This experiment determines, with PBEsol in VASP, the biaxial strain in the (010) plane at which LiInSe2 (Pna2_1) has a density within 0.006 g/cm³ of 4.521 g/cm³. The available settings are limited to -3, -2, -1 and 0 %, and each run uses one of these.

Run 1, at 0 %, gives 4.479 g/cm³. At this stage the result is too low, and stretching a crystal usually lowers its density. Setting −1 % is therefore run next. It gives 4.521 g/cm³. The result agrees with the target of 4.521 g/cm³ to within the tolerance, so the search is complete after two runs.